We want to find the biaxial strain in the (001) plane at which BaSe (rock salt) has a minimum direct gap of 2.036 eV, give or take 0.004 eV. To find it, we run PBEsol calculations in PySCF 2.15.1. The available settings are limited to -1, -0.5, 0, +0.5 and +1 %.

We start at +0.5 % and get 2.114 eV. That is too high, and a single run doesn't tell us which way to go, so a second run is made at 0 %. It gives 2.106 eV. Still short of the target, though closer. Going further, to -0.5 %, we obtain 2.071 eV. The last two runs, joined by a straight line, put the target at roughly -1.00 %. At -1 %, the closest setting to that, the result is 2.034 eV. That is within the tolerance, so the search ends here.